The question addressed here is which biaxial strain in the (0001) plane yields a Fermi velocity of 4.061 ×10⁵ m/s for PtRh (R-3m), within 0.003 ×10⁵ m/s. It is answered by PBE calculations in CP2K 2026.2. The settings accessible to the calculations are restricted to -1.6, -0.8, 0, +0.8 and +1.6 %.

The search is started at 0 %, which yields 4.083 ×10⁵ m/s.

A second run is required because the first value lies above the target and a single point does not indicate the direction. At +1.6 %, 4.063 ×10⁵ m/s is obtained. The result therefore agrees with the target of 4.061 ×10⁵ m/s within the tolerance, so no further runs were made. In total, two runs were required.